### Adjusting the biaxial strain in the (001) plane to obtain a chosen minimum direct gap for Pb4SeS3 (Pm-3m)

This study searches for the biaxial strain in the (001) plane that brings the minimum direct gap of Pb4SeS3 (Pm-3m) to 0.465 eV, to within 0.006 eV, using PBE calculations in CP2K. Only the settings -1.2, 0, +1.2 and +2.4 % were available for the runs.

The first run, at +2.4 %, gives 0.485 eV. The opening run sat at one end of the available settings, and the value it produced was too high. The remaining candidates all lie on one side, so +1.2 % comes next. Its result is 0.453 eV. Both neighbouring settings, +1.2 % and +2.4 %, miss the tolerance, although the target of 0.465 eV lies between their results. The search therefore reports +1.2 % as the closest, with 0.453 eV. Interpolating linearly between the two results gives an estimate of about +1.7 %.